This section follows a search through 13 crystals that contain titanium for a density of 4.53 g/cm³, with a tolerance of 0.10 g/cm³, where each candidate was calculated in turn with PBE in VASP.

The mean atomic mass, already known for each candidate, is listed in the following table.

| candidate | structure | mean atomic mass (u) |
|---|---|---|
| Ti3SnO8 | P-4m2 | 32.5 |
| Ti2Cl3 | R-3c | 40.4 |
| LiTi2Ga4 | I4/mmm | 54.5 |
| TiPt3 | ReO3 type | 158.3 |
| Ti3W2 | P6/mmm | 102.3 |
| Ti2Se3 | R-3m | 66.5 |
| TiSn2Te4 | P6mm | 113.7 |
| SrTiC | P4/mmm | 49.2 |
| ZrTi3C4 | Pm-3m | 35.4 |
| Ti2InC6 | Fm-3m | 31.4 |
| Ti2Al | P4/mmm | 40.9 |
| Ti2AlC | P6_3/mmc | 33.7 |
| TiGe4 | P-43m | 67.7 |

The choice of candidates was guided by a trend seen earlier for crystals that contain titanium: where the mean atomic mass is higher, the density is mostly higher as well.

Starting with Ti2Al, the calculation yields 3.91 g/cm³. Since the result lies below the target, the next candidate has a higher mean atomic mass. It is LiTi2Ga4, at 54.5 u, and it gives 5.28 g/cm³. A linear estimate from the two latest results places the target near a mean atomic mass of 47.1 u, so SrTiC, whose mean atomic mass of 49.2 u is the closest among those remaining, is next. It gives 4.55 g/cm³. This crystal meets the target within the tolerance and ends the search.